Which share of Si replaced by Ge brings the lattice parameter b of WSi2 (I4/mmm) to 4.553 Å, within 0.007 Å? The answer is sought with PET-OMAD-S in UPET 0.3.1. Calculations are available only at the following settings: 0, 12.5, 62.5, 87.5 and 100 %.

Starting at 62.5 %, the run gives 4.622 Å. Since the result is too high and one run cannot tell the direction, a second run follows at 100 %. It gives 4.673 Å. From the last two runs, a linear estimate gives about 12 %. The closest available setting, 12.5 %, yields 4.550 Å. The result is close enough to the target of 4.553 Å, and the search stops here.